Which pressure gives KSc2CuO4 (C2/m) a lattice parameter b of 3.1506 Å, to within 0.0030 Å? PBEsol runs in GPAW settle this. Only the settings 0, 2, 4 and 8 GPa are available for runs.

A first run at 0 GPa yields 3.2167 Å. 2 GPa is chosen next, because the value is too high and pressure usually shortens the lattice parameters. It gives 3.2008 Å. By a straight line through the last two points, the target lies at about 8.3 GPa. 8 GPa is nearest and gives 3.1510 Å. The result is close enough to 3.1506 Å, and the search is complete after three runs.

The runs above, listed in the order in which they were carried out:

```
pressure (GPa)   b (Å)
0               3.2167
2               3.2008
8               3.1510
```